Determination of the strain along [100] under uniaxial stress at which La2AuIrSi2 (Imm2) attains a specified volume per atom

The aim is a volume per atom of 22.12 Å³ (tolerance 0.02 Å³) for La2AuIrSi2 (Imm2), to be reached by adjusting the strain along [100] under uniaxial stress. All runs are carried out with UPET at the PET-OMAD-S level. The available settings are restricted to -3, -1.5, 0, +1.5 and +3 %.

The search is begun at 0 %, where 22.02 Å³ is found. The current value being too low, the next setting is taken on the side indicated by the fact that stretching a crystal usually gives it more volume. At +1.5 %, 22.12 Å³ is found. With this result inside the tolerance, the search is complete after two runs.